PBEsol calculations in Quantum ESPRESSO are used to find the pressure at which the lattice parameter b of BaCaHf2O6 (Pmm2) equals 5.7718 Å to within 0.0030 Å. Runs are available at 0, 2, 4 and 6 GPa and at no other settings.

The search opens with a run at 0 GPa, which gives 5.8121 Å.

The value obtained so far is too high. Since pressure usually shortens the lattice parameters, the next run uses 4 GPa, which gives 5.7701 Å.

The result is close enough to the target of 5.7718 Å, and no further runs are needed.